# Identification of a crystal with a given effective electron mass from among crystals of four elements

Among 12 crystals of four elements, one is sought whose effective electron mass equals 0.349 mₑ within 0.020 mₑ. The candidates are calculated one after the other with r2SCAN in VASP 6.6.1.

Earlier calculations provide the band gap for every candidate, as shown below.

```
candidate           band gap (eV)
Sr2HfSnO6 (P4/mmm)            3.5
ScGa2InN4 (P2/m)              1.3
LaScZnO4 (I4mm)               0.8
AlGa2In3As6 (P1)              0.7
Bi4Se4IBr3 (Pm)               1.8
BaSrZr2O6 (Pmma)              3.9
SiGeSn2O8 (Cmmm)              2.3
AlGa2As2P (P3m1)              1.5
NaLaTi2O6 (Fm-3m)             2.2
GeSnTeSe (Cm)                 0.3
Ta2AsPO10 (C2)                4.2
YAl2GaN4 (P3m1)               2.3
```

Among crystals of four elements, a larger band gap has in earlier results mostly gone with a larger effective electron mass, and the search is guided accordingly.

1. The first crystal calculated is AlGa2In3As6, with a result of 0.044 mₑ.
2. Since the value is too low, a candidate with a larger band gap is chosen, namely NaLaTi2O6 (2.2 eV). The calculation gives 0.601 mₑ.
3. The last two results suggest, by a linear estimate, a band gap of about 1.5 eV. AlGa2As2P is closest among those left, at 1.5 eV. It yields 0.094 mₑ.
4. A straight line through the last two results puts the target at a band gap of about 1.9 eV. Of the crystals left, Bi4Se4IBr3 comes nearest, with 1.8 eV. It gives 0.353 mₑ.

As this agrees with the target value of 0.349 mₑ within the tolerance, this crystal is the one sought.